The question addressed here is at which share of Ag replaced by Cd the lattice parameter b of Ag3Sb (Pmm2) reaches 4.7861 Å, within 0.0040 Å, and calculations with VASP at the PBE level are used to answer it. Only the settings 0, 4.17, 8.33 and 16.67 % are accessible to the calculations, which restricts the comparison to these points.

The first run, at 4.17 %, gives 4.7659 Å. The result falls short of the target, but one run alone does not reveal which way to move, so a further calculation at 16.67 % follows and gives 4.6966 Å. On a linear estimate the target lies at about 0.5 %, and at 0 %, the nearest setting available, one obtains 4.7865 Å. Since this meets the target of 4.7861 Å within the tolerance, the search ended here, having required three runs in all.

Each of the calculations discussed above is listed in the table that follows, in the order in which it was run.

| share replaced (%) | b (Å) |
|---|---|
| 4.17 | 4.7659 |
| 16.67 | 4.6966 |
| 0 | 4.7865 |